Target: a mean nearest-neighbour distance of 2.402 Å for Ti2NiPtSi2 (Pmn2_1), within 0.002 Å. Setting: biaxial strain in the (010) plane. Method: PBEsol in VASP 6.6.1. Calculations are available only at -1.5, -0.75, 0, +0.75 and +1.5 %.

The first run, at +0.75 %, gives 2.435 Å. The value so far is too high. Since stretching a crystal usually moves its atoms apart, the next run uses -0.75 %. It gives 2.412 Å. A straight line through the last two points meets the target near -1.40 %. We take -1.5 %, the nearest setting, which gives 2.402 Å. This is within the tolerance of the target, so the search stops.

A full list of the runs, in order, is given below.

```
strain (%),mean nearest-neighbour distance (Å)
0.75,2.435
-0.75,2.412
-1.5,2.402
```